Target: a band gap of 4.23 eV, give or take 0.20 eV. Candidates: 16 crystals of space group P6_3/mmc. Method: HSEsol in VASP 6.6.1, one crystal per run. All structures were first relaxed with PBEsol. The calculations here then started from them.

For each candidate we already have the mean atomic mass:

```
candidate   mean atomic mass (u)
RbYTe2                    107.39
CuScO2                     35.12
LiAuS                      78.66
LiO                        11.47
ScAgO2                     46.21
LiNbO2                     32.96
BaSrMn2O6                  43.08
CaHgAs                    105.20
PbTe                      167.40
Li3P                       12.95
BaAuSb                    152.02
KSnAs                      77.58
Ba3SrNb2O9                 55.29
AlInO3                     37.96
CaAuAs                    103.99
YAgO2                      57.19
```

For crystals of space group P6_3/mmc, earlier results point one way: a higher mean atomic mass mostly comes with a smaller band gap. The choice of candidate follows this. Starting with YAgO2, we get a band gap of 3.94 eV. Below target. Next is ScAgO2, with a lower mean atomic mass of 46.21 u. Result: 3.64 eV. The result for ScAgO2 moved away from the target, against the rule of thumb. So the mean atomic mass is not all that counts. The search goes on. Since that is too low, we pick a crystal with a lower mean atomic mass, namely LiNbO2 at 32.96 u. It gives 2.39 eV. The rule of thumb fails for LiNbO2: its result moves away from the target. The mean atomic mass is not the whole story, and we keep going. Since that is too low, we pick a crystal with a lower mean atomic mass, namely LiO at 11.47 u. It gives 4.35 eV. This is the crystal that was sought, with a value matching 4.23 eV.